This search looks for the share of Cl replaced by Br at which the volume per atom of LaCl3 (P6_3/m) equals 30.15 Å³ within 0.20 Å³. Each run is a PBEsol calculation in the unnamed code. Calculations can be run at 0, 16.7, 66.7, 83.3 and 100 %, but not at values in between or beyond these.

I start at 66.7 %, which gives 28.68 Å³. Since the result is too low and one point does not show the direction, I add a run at 0 %. It yields 25.84 Å³.

That moved away from the target. I turn around and try 83.3 %, which gives 29.49 Å³. From the last two runs, a linear estimate gives roughly 98 %. I use 100 %, as close as the settings allow, and get 30.25 Å³. The value is within the tolerance, which completes the search in four runs.

I collect all of the runs in the following table, in the order in which they were made.

| share replaced (%) | volume per atom (Å³) |
|---|---|
| 66.7 | 28.68 |
| 0 | 25.84 |
| 83.3 | 29.49 |
| 100 | 30.25 |